Goal: among 12 crystals of four elements, find one with an effective electron mass of 0.364 mₑ (tolerance 0.030 mₑ). Each candidate is calculated separately in VASP 6.6.1 at the EV93 level. Before these calculations, all structures had been relaxed using r2SCAN.

The table below gives the band gap of the candidates as found in earlier calculations.

| candidate | structure | band gap (eV) |
|---|---|---|
| MgCdSnS3 | P3m1 | 0.9 |
| Zn2AlCuTe4 | I-42m | 1.6 |
| Mg2AlGa3O8 | Cm | 3.3 |
| GaIn3Cd2O8 | R-3m | 1.6 |
| Ca4BiAsO | Cmcm | 1.1 |
| InSb2BrO4 | P4/mmm | 1.3 |
| SrCa3Nb2O9 | P-3m1 | 3.3 |
| Ti2SiGeO8 | I-4m2 | 2.8 |
| Mg2AlCuTe4 | I-42m | 1.9 |
| Zn2CdHgSe4 | R3m | 0.7 |
| Y2CuAgO4 | P-6m2 | 2.3 |
| MgCd4Te3Se2 | R3m | 0.9 |

Guide for the choice: in earlier results for crystals of four elements, band gap and effective electron mass mostly rise together.

First candidate: Mg2AlCuTe4, with an effective electron mass of 0.198 mₑ. To bring the value up, Ti2SiGeO8 is chosen (band gap 2.8 eV, larger). Result: 3.979 mₑ. The result is above target. Next comes Y2CuAgO4, whose band gap is smaller at 2.3 eV, and it gives 0.863 mₑ. After three runs, still no crystal found. Target: 0.364 mₑ. Going by the results and the search rule, the band gap of the wanted crystal should lie between 1.9 eV and 2.3 eV. None of the remaining candidates lies there. The nearest result was that of Mg2AlCuTe4, 0.198 mₑ.